Which of 12 point defects in crystals that contain nitrogen has a defect formation energy of 1.809 eV, within 0.200 eV? The defect formation energy is calculated for one candidate at a time. The calculations use SevenNet-l3i5 in SevenNet 0.13.0. Earlier calculations give the outward shift of the neighbours of each candidate. The table lists them.

| candidate | crystal structure | defect | mean outward shift of neighbours (Å) |
|---|---|---|---|
| GaAl3N4 | P-42m | Ga-on-Al antisite (site 1 of 2), −3% biaxial strain in the (001) plane, cell of 32 atoms | 0.05 |
| BN | wurtzite | B vacancy, cell of 35 atoms | 0.13 |
| In2AsN | R3m | As vacancy, cell of 51 atoms | -0.32 |
| Sc2AlIn3N6 | Pm | N vacancy (next to 2 Al, 3 In and 1 Sc), cell of 23 atoms | 0.01 |
| AlGa4InN6 | P3m1 | N vacancy (site 5 of 6), cell of 35 atoms | -0.03 |
| Al2GaIn3N6 | P3m1 | Al-on-In antisite (site 2 of 3), cell of 36 atoms | -0.22 |
| Al3Ga3As5N | Pmm2 | Al vacancy (site 3 of 3), cell of 23 atoms | -0.31 |
| TaNbCN | Pmm2 | C vacancy (next to 2 Nb and 4 Ta), cell of 31 atoms | 0.04 |
| Sc2InN3 | P2_1/m | In vacancy, cell of 23 atoms | 0.12 |
| ZrHf3N4 | Pm-3m | N vacancy (next to 6 Hf), cell of 31 atoms | -0.02 |
| NbAlN2 | R-3m | N vacancy, cell of 27 atoms | 0.05 |
| GaAlN2 | P3m1 | Ga vacancy (site 1 of 2), cell of 31 atoms | 0.20 |

Among point defects in crystals that contain nitrogen, a larger outward shift of the neighbours mostly goes with a higher defect formation energy. Earlier results show this. We use it to pick the next candidate.

First comes the As vacancy in In2AsN. Its result is 0.121 eV. The value falls short. So the search moves to a larger outward shift of the neighbours. Next is the Al-on-In antisite in Al2GaIn3N6, with -0.22 Å. It yields -3.177 eV. The Al-on-In antisite in Al2GaIn3N6 shows the limits of the guide. Its result is further from the target. The outward shift of the neighbours does not explain everything. The search goes on. Falling short of the target, I turned to a crystal with a larger outward shift of the neighbours, the In vacancy in Sc2InN3 at 0.12 Å. It gives 3.256 eV. A linear estimate from the last two results gives an outward shift of the neighbours of about 0.04 Å. The C vacancy in TaNbCN is nearest among those left. Its outward shift of the neighbours is 0.04 Å, and it gives 1.098 eV. The value is too low. The next crystal, the Ga-on-Al antisite in GaAl3N4, has a larger outward shift of the neighbours: 0.05 Å. It gives 1.925 eV. The search ends here. This crystal is the one sought.